Among 11 crystals that contain tantalum, the search looks for one whose longitudinal speed of sound comes to 5.58 km/s, give or take 0.06 km/s, calculating candidates one by one with PET-OMAD-S in UPET 0.3.1.

Each candidate comes with a known mean atomic mass, collected in the table below.

| candidate | mean atomic mass (u) |
|---|---|
| Ta6CN2 (P312) | 125.08 |
| TaNb2N3 (R32) | 68.13 |
| TaRh2Ir (P4/mmm) | 144.75 |
| TaNbBi2 (Pc) | 172.95 |
| Ta2Pd5Ir5 (P2/m) | 154.59 |
| TaRh3 (Cu3Au type) | 122.42 |
| TaVWC2 (R3m) | 87.95 |
| TaW3 (R-3m) | 183.12 |
| Ta2NbW3 (Cmmm) | 167.72 |
| TaCo2Ir (P4/mmm) | 122.76 |
| Ta2Mo (CdI2 type) | 152.62 |

Past results for crystals that contain tantalum suggest that a higher mean atomic mass mostly comes with a lower longitudinal speed of sound. The search leans on that tendency when picking candidates.

First in line is Ta2NbW3, with a calculated longitudinal speed of sound of 4.32 km/s. The result falls short, which calls for a crystal with a lower mean atomic mass. The choice falls on TaRh3, at 122.42 u, and the calculation gives 5.73 km/s. A linear estimate places the target at a mean atomic mass of around 127.24 u, so the next candidate is Ta6CN2, whose mean atomic mass is 125.08 u. It gives 5.31 km/s. The value lies below the target. A lower mean atomic mass is needed, and TaCo2Ir, with 122.76 u, gives 5.54 km/s. That falls inside the tolerance, so this is the crystal the search set out to find.